The aim is to find the biaxial strain in the (001) plane at which GeSnO2 (P4/nmm) has a band gap of 0.84 eV to within 0.02 eV, using r2SCAN in VASP 6.6.1. All structures were relaxed with rev-vdW-DF2 before these calculations. We can carry out calculations at -1.5, -0.75, 0, +0.75 and +1.5 %, and at no other settings.

A first calculation at +0.75 % yields 1.17 eV. That is too high, and one run does not show which way to go, so we tried -0.75 % next, which gives 0.96 eV. The last two points, joined by a straight line, meet the target at about -1.61 %. We used -1.5 %, the nearest setting, which gives 0.85 eV. That is within the tolerance of the target, so the search stops here.